Picking a crystal by its density among crystals of two elements

Take 12 crystals of two elements. We're looking for a density of 2.918 g/cm³, to within 0.100 g/cm³. We compute one candidate at a time, with rev-vdW-DF2 in Quantum ESPRESSO. We don't have to calculate the mean atomic mass. It's already known for every candidate:

```
candidate,structure,mean atomic mass (u)
ScN,zinc blende,29.5
AgF2,Pbca,48.6
AlN,P-6m2,20.5
GeH4,C2/c,15.3
GaTe,R3m,98.7
SnSe,rock salt,98.8
ZnO,P4_2/mnm,40.7
SnTe2,P6_3mc,124.6
Sn2S3,Pnma,66.7
NbTe2,CdI2 type,116.0
Sb2S3,P-3m1,67.9
Sb2Te5,C2/m,125.9
```

For crystals of two elements, a higher mean atomic mass mostly goes with a higher density. That is what earlier results show. So it guides our choice.

1. First candidate: Sn2S3. Result: 4.688 g/cm³.
2. Above target. Next is AlN, whose mean atomic mass is lower, at 20.5 u. We get 2.855 g/cm³.

That matches 2.918 g/cm³. This is the one. It took two runs.